From 9 crystals of space group P2_1/m, a crystal with a volume per atom of 14.4 Å³, within 0.3 Å³, was sought. Each candidate was calculated individually with PET-MAD-S 1.6 in UPET 0.3.1.

The following table gives the mean atomic mass of each candidate, which was available beforehand.

| candidate | mean atomic mass (u) |
|---|---|
| Nb2Se3 | 84.55 |
| Ta2Se3 | 119.76 |
| Ga2AsP | 61.34 |
| CdAg2Sn | 111.72 |
| ZrTi3Si4 | 43.40 |
| HfTi3Si4 | 54.30 |
| CaPbF4 | 53.88 |
| BiSb | 165.37 |
| ZrHfTiN3 | 59.93 |

The choice was guided by earlier results for crystals of space group P2_1/m, in which a higher mean atomic mass mostly went with a larger volume per atom.

1. The first candidate was CdAg2Sn, for which the volume per atom came out as 20.1 Å³.
2. The value was above the target. A crystal with a lower mean atomic mass, Nb2Se3 at 84.55 u, was calculated next and yielded 20.9 Å³.
3. The rule of thumb failed for Nb2Se3, whose result lay further from the target. The mean atomic mass alone was therefore not decisive, and the search went on. The next candidate, CaPbF4, was chosen for its lower mean atomic mass of 53.88 u, because the previous value was too high. It gave 14.3 Å³.

This crystal met the requirement, and the search ended after three runs.